The task is to locate the strain along [1-100] under uniaxial stress at which WMo2C3 (P-6m2) reaches a density of 11.048 g/cm³, with a tolerance of 0.010 g/cm³. Calculations were done with PBEsol in GPAW 26.7.0. Runs are available only at -2, -1, 0, +1 and +2 %.

Run 1 was made at 0 % and gave 11.184 g/cm³. The value so far is too high. Since stretching a crystal usually lowers its density, the next run moves to +2 %, which gives 11.055 g/cm³. This lies within tolerance of the target of 11.048 g/cm³, and the search ends after two runs.